We search 12 crystals that contain tantalum for a mean nearest-neighbour distance of 2.60 Å. The tolerance is 0.03 Å. Candidates are calculated one after the other with optB88-vdW in SIESTA.

We already know the mean atomic mass of all candidates. The table shows it.

```json
[
  {"candidate": "ScTaV2Re2", "structure": "Imm2", "mean atomic mass (u)": 116.70},
  {"candidate": "HfTaSiGe", "structure": "P2_1/m", "mean atomic mass (u)": 115.04},
  {"candidate": "Ta3Nb3W2", "structure": "Pmmm", "mean atomic mass (u)": 148.66},
  {"candidate": "BaNaZrTaO6", "structure": "F-43m", "mean atomic mass (u)": 52.85},
  {"candidate": "ZrTa2C3", "structure": "I4/mmm", "mean atomic mass (u)": 81.53},
  {"candidate": "TaMo3N4", "structure": "P-3m1", "mean atomic mass (u)": 65.60},
  {"candidate": "Ta3Nb4W", "structure": "Pmmm", "mean atomic mass (u)": 137.29},
  {"candidate": "TaNb4C5", "structure": "C2/m", "mean atomic mass (u)": 61.26},
  {"candidate": "TaBi2SbF2", "structure": "P-6m2", "mean atomic mass (u)": 126.44},
  {"candidate": "TaSbN2O", "structure": "Fmmm", "mean atomic mass (u)": 69.34},
  {"candidate": "ZrTi2TaSi4", "structure": "Cmmm", "mean atomic mass (u)": 60.03},
  {"candidate": "Ti2Ta3Nb3C4", "structure": "P3m1", "mean atomic mass (u)": 80.45}
]
```

The choice follows a trend from earlier results for crystals that contain tantalum: where the mean atomic mass is higher, the mean nearest-neighbour distance is mostly larger.

For ZrTa2C3, the first candidate, the mean nearest-neighbour distance is 2.24 Å. Since the value is too low, we try ScTaV2Re2. Its mean atomic mass of 116.70 u is higher. The result is 2.71 Å. By a straight line through the last two points, the target lies near a mean atomic mass of 108.47 u. We take HfTaSiGe, with 115.04 u, and obtain 2.60 Å. This is the crystal sought. In total, three runs were made.